The search covers 15 crystals that contain tin. Target: a volume per atom of 33.466 Å³, tolerance 0.800 Å³. Each candidate is calculated separately with r2SCAN in the unnamed code. For guidance, the already known mean atomic mass of the candidates is tabulated below.

```
candidate,structure,mean atomic mass (u)
Sn3Te2Se,P-3m1,115.1
HfSnS4,Imma,70.9
CdSnTeSe,P3m1,109.4
Ba2SnPbO6,I4/m,69.7
InRuSn4,I4/mcm,115.1
Sr2HfSnO6,C2/m,56.8
Cs3TlSn2Cl12,P-4m2,70.3
Sr2ZrSnO6,P4/mmm,48.1
MgSi2SnO7,C2,28.3
AuRhSn2,P-3m1,134.3
Si2Ge3Sn3,Fmm2,78.8
Mg4HfSnO8,C2/m,37.3
Ca2ZrSnO6,Fm-3m,38.6
GeSnN2,R-3m,54.8
ZnSnSbAs,R3m,95.2
```

Within crystals that contain tin, earlier results link a higher mean atomic mass to a larger volume per atom in most cases. The selection relies on this.

The search starts with Cs3TlSn2Cl12, which gives 30.921 Å³. To raise the value, a crystal with a higher mean atomic mass is taken: Si2Ge3Sn3, at 78.8 u. Its result is 26.389 Å³. Contrary to expectation, the result for Si2Ge3Sn3 moved away from the target. This shows that the mean atomic mass does not account for everything. The search continues from here. Since the value falls short of the target, CdSnTeSe is chosen next for its higher mean atomic mass of 109.4 u. Result: 33.981 Å³. This is the crystal sought, and the search ends.